A maximum zone-centre phonon frequency without LO shift target and a screen of crystals of space group Pm

To find a crystal among 11 crystals of space group Pm with a maximum zone-centre phonon frequency without LO shift of 432.2 cm⁻¹ (within 20.0 cm⁻¹), I calculated candidates one at a time using PBE in VASP.

Based on earlier calculations, the candidates have the following volume per atom:

| candidate | volume per atom (Å³) |
|---|---|
| TaSbO5 | 14.13 |
| Al3BP2N2 | 13.30 |
| AlGa2AsN4 | 12.32 |
| BeCd2HgSe4 | 26.44 |
| Cd4Te2SeS | 31.96 |
| In4SbAsP2 | 29.67 |
| NbW2Mo | 16.46 |
| AlInBiAs | 31.14 |
| Al3InAs2P2 | 23.47 |
| CoPt3Si3Ge | 14.74 |
| Mg2ZnCdTe4 | 33.64 |

Earlier results for crystals of space group Pm show that those with a larger volume per atom mostly have a lower maximum zone-centre phonon frequency without LO shift, which helps guide the choice.

The first candidate is Al3InAs2P2, and its maximum zone-centre phonon frequency without LO shift comes out as 386.7 cm⁻¹.

That is too low, so a crystal with a smaller volume per atom comes next: NbW2Mo, whose volume per atom is 16.46 Å³. It gives 249.5 cm⁻¹.

Against expectation, NbW2Mo lands further from the target, which shows that volume per atom isn't the only factor. To bring the value up, AlGa2AsN4 is next, as its volume per atom is smaller (12.32 Å³). The result is 793.5 cm⁻¹.

The last two results, joined by a straight line, reach the target at a volume per atom of about 15.07 Å³. So next is CoPt3Si3Ge, with 14.74 Å³, giving 434.7 cm⁻¹.

It falls within the tolerance, so the crystal has been found.